Among 14 cadmium-doped crystals, a crystal with a substitution energy of 0.961 eV, to within 0.200 eV, was sought. Candidates were calculated one after another with PET-OMat-S, using UPET.

Earlier calculations had already provided the distance to the site's neighbours for each candidate, as shown below.

```
candidate   crystal structure                                                                defect  mean distance to neighbours (Å)
ScAl2GaN4                  Pm                                            Cd-doped, cell of 32 atoms                            2.218
CaYMg4                  F-43m                                            Cd-doped, cell of 24 atoms                            3.025
NbN                 NiAs type                                            Cd-doped, cell of 36 atoms                            2.354
ZnAl3              Cu3Au type                                            Cd-doped, cell of 32 atoms                            2.916
Al5Ga2InN8              P-42m                                            Cd-doped, cell of 32 atoms                            2.180
TlS                    I4/mcm                                            Cd-doped, cell of 32 atoms                            2.603
AlIn2Sb3                 P3m1                                            Cd-doped, cell of 36 atoms                            2.817
Mg4ZnO5                  Immm                                            Cd-doped, cell of 50 atoms                            2.266
Ti4AlGeC2               P-6m2  Cd-doped, −1.2% biaxial strain in the (0001) plane, cell of 32 atoms                            2.995
TiTaNbAl9                Fmm2                                            Cd-doped, cell of 36 atoms                            2.878
Al3InAs3P                  Cm                                            Cd-doped, cell of 32 atoms                            2.626
CaGa2O4                spinel                                            Cd-doped, cell of 28 atoms                            2.171
AlGa2In3N6               P3m1                                            Cd-doped, cell of 36 atoms                            2.210
Mn3PdTe4                 C2/m                                            Cd-doped, cell of 32 atoms                            2.998
```

Earlier results for cadmium-doped crystals showed that those with a larger distance to the site's neighbours mostly had a lower substitution energy, and this guided the choice of candidates.

Starting with Cd-doped TiTaNbAl9, the calculation gave 1.217 eV.

As the value exceeded the target, the next candidate was Cd-doped Ti4AlGeC2, whose distance to the site's neighbours was larger at 2.995 Å. The result was 0.907 eV.

The crystal was therefore the one sought, and the search concluded.